At which biaxial strain in its plane does the electron affinity of Ge2SeS (single layer) come to 3.540 eV, within 0.006 eV? This is answered by LDA calculations carried out in CP2K. Results can be obtained at -1.2, 0, +1.2 and +2.4 % and at no intermediate or additional settings.

Starting at 0 %, the result is 3.512 eV. The value is too low. To find which way to go, a run at +2.4 % is made, giving 3.636 eV.

Between 0 % and +2.4 % the target is crossed. At +1.2 %, which lies in between, 3.541 eV is obtained. This result lies within the tolerance of the target value, so no further runs were made. From interpolation between the runs, about +1.16 % would give exactly 3.540 eV.